In2AsP (P-4m2): choice of biaxial strain in the (110) plane for a target volume per atom

The target is a volume per atom of 26.806 Å³ for In2AsP (P-4m2), with a tolerance of 0.020 Å³. The setting varied is biaxial strain in the (110) plane. Each run is a PET-MAD-S 1.6+D3(BJ) calculation in UPET. Runs are available only at -0.8, 0, +0.8 and +1.6 %.

First run: 26.654 Å³ at 0 %. So far the result is too low. Since stretching a crystal usually gives it more volume, the search moves to +0.8 %. The value there is 26.813 Å³. This is within the tolerance of the target. The search ends. Interpolation between the runs puts an exact value of 26.806 Å³ at about +0.765 %.